Tuning the mean nearest-neighbour distance of Si2As3PO14 (P1) by biaxial strain in the (001) plane

Task: find the biaxial strain in the (001) plane at which the mean nearest-neighbour distance of Si2As3PO14 (P1) reaches 1.6622 Å, within 0.0006 Å. Calculations with PBEsol in VASP 6.6.1 answer this. The available settings are -2, -1, 0, +1 and +2 %, and nothing in between can be run.

At 0 %, the first result is 1.6587 Å. So far the result is too low, and stretching a crystal usually moves its atoms apart. That points to +2 %, which gives 1.6652 Å. From the last two runs, a linear estimate gives roughly +1.1 %. +1 % is the nearest setting on offer, and it yields 1.6619 Å. This lies within the tolerance. Done in three runs.